Which of 10 films with (110) faces that contain germanium has an electron affinity of 3.39 eV, within 0.06 eV? The electron affinity is calculated one candidate at a time with PBEsol in VASP 6.6.1.

Earlier calculations provide the band gap for all candidates. They are listed here.

| candidate | crystal structure | film | band gap (eV) |
|---|---|---|---|
| SiGe3(110) | C2/m | 3.8 Å, H-capped | 2.61 |
| Cd2Ge2BiAs3(110) | – | 8 Å, Bi at the surface | 0.33 |
| Mg2ZnGeO4(110) | – | 8 Å, Ge at the surface | 1.96 |
| GeSn(110) | zinc blende | 8.6 Å, H-capped | 0.67 |
| CdGeAs2(110) | I-42d | 8.4 Å | 0.54 |
| Cd2Ge2As3P(110) | – | 8 Å, P at the surface | 0.64 |
| Si3Ge(110) | Cmcm | 19.0 Å, H-capped | 0.62 |
| Ge2Sb2Te5(110) | P-1 | 10.1 Å | 0.24 |
| Mg2Si3GeN6(110) | – | 10 Å, Ge at the surface | 2.11 |
| SiGe(110) | zinc blende | 7.8 Å, H-capped | 1.14 |

The choice is guided by earlier results for films with (110) faces that contain germanium. In these, the electron affinity is mostly smaller where the band gap is larger.

A first calculation on Cd2Ge2As3P(110) gives 4.49 eV.

Too high. Next is Mg2ZnGeO4(110), whose band gap is larger at 1.96 eV. The result is 2.43 eV.

Drawing a straight line through the last two results gives a band gap near 1.34 eV. Next is SiGe(110), with 1.14 eV. It gives 3.40 eV.

This crystal matches the target. No further candidates are needed.